The aim is to find, among 12 crystals that contain titanium, one with a density of states near the Fermi level of 0.671 states/eV per atom ± 0.010 states/eV per atom. Candidates are calculated one by one with r2SCAN in the unnamed code.

The following table gives the mean nearest-neighbour distance of every candidate. The values come from earlier calculations.

```
candidate   structure  mean nearest-neighbour distance (Å)
TiTa2C3         P-3m1                                2.206
TiTaWC          P-6m2                                2.320
Zr2TiN3        I4/mmm                                2.190
TiPtSi2          Pmmm                                2.582
ZrTiSi          P-62m                                2.669
TiMoSi4          F222                                2.503
HfTiNb3Ru5         Pm                                2.655
Ti2ZnSn          Pmmm                                2.782
TiAl3            Pmm2                                2.777
ZrTi2WGe4       I-4m2                                2.583
TiH          P4_2/mmc                                1.863
ZrTi2C3        I4/mmm                                2.147
```

For crystals that contain titanium, a larger mean nearest-neighbour distance mostly goes with a higher density of states near the Fermi level. The choice of candidate follows this.

The first candidate is TiTa2C3. Its density of states near the Fermi level comes out at 0.306 states/eV per atom.

The value is below the target, so we pick a larger mean nearest-neighbour distance. Ti2ZnSn has 2.782 Å and gives 0.676 states/eV per atom.

This is the crystal sought. The search ends after two runs.